Which of 11 crystals that contain palladium has a bulk modulus of 184.1 GPa, within 4.0 GPa? We calculated the bulk modulus for one candidate at a time with PET-OMat-S in UPET 0.3.1. The table gives the volume per atom of each candidate, taken from earlier calculations.

| candidate | structure | volume per atom (Å³) |
|---|---|---|
| Co2NiPd | P2_1/m | 12.062 |
| Pd5Pt3Si8 | Cm | 15.182 |
| PdRu | P4/mmm | 14.428 |
| AuPdSn2 | P3m1 | 22.178 |
| Co2Pd2SiGe | Pm | 13.130 |
| VPdSi2 | Pmc2_1 | 14.438 |
| Ba2Pd4Sb3P | P4mm | 24.986 |
| Ag3Au2PdSn2 | Pm | 18.917 |
| Fe4CoPd | Pm | 12.358 |
| NiPd | C2/m | 13.172 |
| MnFePdPt | Pmm2 | 14.415 |

Among earlier results for crystals that contain palladium, those with a larger volume per atom mostly have a lower bulk modulus, which guides the choice here.

We began with Co2Pd2SiGe, which gives 164.0 GPa. Below the target, hence a smaller volume per atom: Co2NiPd, with 12.062 Å³, gives 183.3 GPa. So this is the one, and the search is complete after two runs.